Finding the share of Sb replaced by As that gives AlGa4Sb5 (Imm2) its wanted lattice parameter a

At which share of Sb replaced by As does the lattice parameter a of AlGa4Sb5 (Imm2) reach 4.01 Å, within 0.02 Å? Calculations with r2SCAN in VASP answer this. The available runs use 0, 40, 60, 80 and 100 %, and nothing lies in between.

We start at 40 % and obtain 4.22 Å.

This is too high, and a single run does not show which way to go. A second run at 0 % gives 4.35 Å.

Since the value moves away from the target, the search continues on the other side at 60 % and finds 4.15 Å.

The direction is right, the step too small. At 100 %, further along, we obtain 4.01 Å.

That is close enough to the target of 4.01 Å, and the search ends here.